Crystals of three elements: search for a prescribed band gap

Among 12 crystals of three elements, which one has a band gap of 3.1 eV, to within 0.2 eV? Candidates are calculated one after the other with HSE06 in the unnamed plane-wave code. Prior to these calculations, all structures were relaxed with PBE.

For all candidates, the mean atomic mass is available in advance. The values are as follows.

```
candidate         mean atomic mass (u)
Zn6GeO7 (C2/m)                      41
Nd2PdO4 (I4/mmm)                    66
MgZnO2 (Cm)                         30
Rb2NiO2 (I4/mmm)                    52
SiSn3C4 (Amm2)                      54
MgZnSe2 (P3m1)                      62
ZnCuF4 (I4/mcm)                     34
Al2In3N5 (R3m)                      47
SrBe3O4 (P-62c)                     22
CdHgS2 (Pmn2_1)                     94
Hg2TeSe (P-4m2)                    152
ScInO3 (R32)                        42
```

Earlier results for crystals of three elements show that those with a higher mean atomic mass mostly have a smaller band gap. This relation is used to guide the choice of candidates. Starting with ScInO3, the result obtained is 4.3 eV. The value lies above the target. The search therefore moves to Nd2PdO4, whose mean atomic mass of 66 u is higher, and obtains 0.0 eV. Fitting a straight line to the last two points gives a mean atomic mass of roughly 49 u for the target. Among the candidates left, Al2In3N5, with 47 u, is closest. Its result is 1.4 eV. After three runs, the workflow stops with no result in the required range. The selection rule, applied to the values computed so far, indicates a mean atomic mass between 42 u and 47 u for the wanted crystal. None of the candidates not yet computed lies in this range. The value closest to it is 4.3 eV, obtained for ScInO3.